Screening bismuth-doped crystals by their change in volume per atom

We are looking for a crystal among 13 bismuth-doped crystals whose change in volume per atom is 0.81 % to within 0.20 %. The change in volume per atom is calculated for one candidate after another, using PBEsol in GPAW. Earlier calculations already give the distance to the site's neighbours of each candidate, as listed in the following table.

```
candidate	crystal structure	defect	mean distance to neighbours (Å)
Ti2TaSi3C6	P3m1	Bi-doped, cell of 36 atoms	2.275
Si9Ge	R3m	Bi-doped, cell of 40 atoms	2.623
Si5Ge7	Cm	Bi-doped, cell of 36 atoms	2.660
Si2GeSn	R3m	Bi-doped, cell of 28 atoms	2.682
ZnAlGaS4	I-4	Bi-doped, cell of 35 atoms	2.737
Si5Ge2SnC4	P3m1	Bi-doped, cell of 36 atoms	2.490
HfCdB2O6	R-3	Bi-doped, cell of 40 atoms	2.402
CdPbSeS	R3m	Bi-doped, cell of 28 atoms	2.908
Si2Ge3C	Cm	Bi-doped, cell of 36 atoms	2.296
SrAgSF	P4/nmm	Bi-doped, cell of 32 atoms	2.686
AuSb2	Pa-3	Bi-doped, cell of 24 atoms	2.873
Cs2SnI6	Fm-3m	Bi-doped, cell of 36 atoms	3.052
PbTe	rock salt	Bi-doped, cell of 32 atoms	3.186
```

To choose among the candidates, we relied on a trend seen in earlier results for bismuth-doped crystals: a larger distance to the site's neighbours mostly goes with a smaller change in volume per atom. We begin the search with Bi-doped Ti2TaSi3C6 and obtain a change in volume per atom of 2.25 %. The result is above the target. Following the rule of thumb, we turn to a larger distance to the site's neighbours and try Bi-doped Si5Ge2SnC4 (2.490 Å), which gives 4.00 %. With Bi-doped Si5Ge2SnC4, the value went the wrong way, contrary to what the rule of thumb suggests. Evidently the distance to the site's neighbours alone does not decide the outcome. We carry on. Since we are above the target, we look for a larger distance to the site's neighbours. For Bi-doped Cs2SnI6 it is 3.052 Å, and the result is 0.58 %. A straight line through the last two results puts the target at a distance to the site's neighbours of about 3.014 Å. Of the candidates left, Bi-doped CdPbSeS comes nearest, with 2.908 Å, and it gives -0.05 %. Against the rule of thumb, Bi-doped CdPbSeS takes us further from the target. The distance to the site's neighbours is clearly not the whole story, but the search goes on. Since we are below the target, we look for a smaller distance to the site's neighbours. For Bi-doped ZnAlGaS4 it is 2.737 Å, and the result is 4.53 %. If the result changes linearly with the distance to the site's neighbours through the last two points, the target lies at about 2.876 Å. We therefore take Bi-doped AuSb2, whose distance to the site's neighbours of 2.873 Å is the closest left, and get 0.68 %. With this result the crystal meets the requirement, and the search stops.